Using PBE in VASP, I searched for the biaxial strain in its plane at which SnSe2 (single layer) has an electron affinity of 5.206 eV, with a tolerance of 0.009 eV. The calculations were limited to the settings -1.2, 0, +1.2 and +2.4 %. Any answer therefore refers to one of these values rather than to a point in between.

I started at 0 %, which gives 5.264 eV. This is too high. One result is not enough to tell which way to move, so a second run was done at +2.4 %, and it gives 5.378 eV. A linear estimate based on the last two runs gives about -1.2 %. The nearest available setting is -1.2 %, and there the result is 5.201 eV. This is close enough to 5.206 eV to meet the tolerance, and so the search ended.